Calculations with LDA (VWN) in FLEUR are used to find, among 11 crystals of space group P-4m2, one with a band gap of 2.272 eV within 0.100 eV. Each calculation treats a single candidate. The crystal structures had previously been relaxed with PBEsol.

The candidates are listed below with their mean atomic mass, which is known beforehand.

```
candidate   mean atomic mass (u)
Gd2MnCoPb2                 140.5
Fe2Ni3Pt3                  109.1
ScTaO4                      48.3
Ga2SbAs                     84.0
GaAlAs2                     61.6
CuAgCl2                     60.6
KTiCuN2                     35.7
TaAlO4                      45.3
YTaO4                       55.6
FeCo2Ni4Pd                  64.4
GaInN2                      53.1
```

For crystals of space group P-4m2, previous calculations indicate that the band gap is mostly smaller where the mean atomic mass is higher. The candidates are selected on this basis.

The search begins with ScTaO4. Its band gap is 2.506 eV.

Since the value is too high, the search moves to a higher mean atomic mass and takes YTaO4 (55.6 u), which yields 2.288 eV.

The search ends with YTaO4, which gives 2.288 eV and thus meets the target of 2.272 eV.